The aim is to find which of 8 crystals of three elements has an effective hole mass of 0.205 mₑ, to within 0.040 mₑ. The effective hole mass is calculated for one candidate at a time with PBE in Quantum ESPRESSO. Note on method: the structures were relaxed with PBEsol ahead of, and independently of, the calculations reported here. Earlier calculations give the following values of minimum direct gap for the candidates.

| candidate | minimum direct gap (eV) |
|---|---|
| YAlN2 (Pm) | 1.0 |
| CaMnO3 (R-3) | 1.7 |
| GaAl3N4 (P-43m) | 3.4 |
| Ga2InN3 (I-4m2) | 0.7 |
| Lu3InN4 (P4/mmm) | 0.6 |
| Cs5Br2Cl3 (Cmmm) | 4.9 |
| Sr3PCl3 (Pm-3m) | 1.6 |
| In2Ge2O7 (C2/m) | 2.1 |

Earlier results for crystals of three elements show that those with a larger minimum direct gap mostly have a larger effective hole mass, and this guides the choice of candidates. First to be calculated is In2Ge2O7, with an effective hole mass of 1.283 mₑ. The result lies above the target. The next choice, Ga2InN3, has a smaller minimum direct gap of 0.7 eV and gives 0.230 mₑ. This meets the target of 0.205 mₑ to within tolerance, and the search among the crystals ends.